At what biaxial strain in the (11-20) plane does the band gap of MoSe2 (P6_3/mmc) come to 0.63 eV within 0.01 eV? I determined this with LDA calculations in SIESTA. The available runs cover -3, -1.5, 0, +1.5 and +3 % and nothing in between.

The first run, at 0 %, gives 0.72 eV.

The value is too high. With a single run I cannot tell the direction, so I make a second run at -3 %, which gives 0.55 eV.

A straight line through the last two runs reaches the target at about -1.6 %. The nearest setting available is -1.5 %, which gives 0.63 eV.

This result meets the target within the tolerance, and three runs were enough.